## Finding a wanted change in volume per atom among antimony-doped crystals

The search covers 12 antimony-doped crystals for a change in volume per atom of 3.3 %, within 0.2 %. Each candidate is run separately with PBE+D3(BJ) in the unnamed plane-wave code. Earlier calculations give the distance to the site's neighbours of each candidate:

| candidate | crystal structure | defect | mean distance to neighbours (Å) |
|---|---|---|---|
| ZrPtSe2S2 | P-3m1 | Sb-doped, cell of 48 atoms | 2.920 |
| NbMoSe2S2 | P-6m2 | Sb-doped, cell of 24 atoms | 2.943 |
| Ti3Te2Se4 | P-3m1 | Sb-doped, cell of 36 atoms | 2.808 |
| W3MoS8 | Imm2 | Sb-doped, cell of 48 atoms | 2.546 |
| Zr2TeS3 | P3m1 | Sb-doped, +3% biaxial strain in the (0001) plane, cell of 24 atoms | 2.868 |
| TiPdMoS6 | Cm | Sb-doped, cell of 45 atoms | 2.821 |
| MoSeS | P-6m2 | Sb-doped, cell of 24 atoms | 2.556 |
| Zr2Hf3Se10 | P-3m1 | Sb-doped, cell of 45 atoms | 2.885 |
| InSe | P6_3/mmc | Sb-doped, cell of 32 atoms | 2.766 |
| Mo4Te3Se2S3 | Cm | Sb-doped, cell of 24 atoms | 2.776 |
| WMoSe3S | Cm | Sb-doped, cell of 24 atoms | 2.729 |
| Mo4Se5S3 | Cm | Sb-doped, cell of 24 atoms | 2.653 |

Since a larger distance to the site's neighbours has mostly meant a smaller change in volume per atom for antimony-doped crystals in earlier results, the next candidate is picked by its distance to the site's neighbours.

First candidate: Sb-doped Zr2Hf3Se10, with a change in volume per atom of -0.5 %.

The result is too low. Next comes Sb-doped MoSeS, whose distance to the site's neighbours is smaller (2.556 Å). It gives 4.0 %.

A straight line through the two latest results reaches the target at a distance to the site's neighbours of about 2.607 Å. Next is Sb-doped Mo4Se5S3, the closest left at 2.653 Å, giving 3.4 %.

This crystal is the one the search was looking for.